For TiPtSi (half-Heusler), find the biaxial strain in the (001) plane that gives a minimum direct gap of 1.761 eV, within 0.010 eV. Method revPBE, program Elk. The input structures are PBE relaxed structures. Runs are possible only at -2.4, -1.6, -0.8 and 0 %.

First run at -2.4 %: 1.546 eV. Since the first run already sat at an end of the range and came out too low, the search can only move the other way. -0.8 % gives 1.692 eV. The last two points, joined by a straight line, give about -0.04 %. Closest available is 0 %, giving 1.761 eV. This is within tolerance, and the search ends after three runs.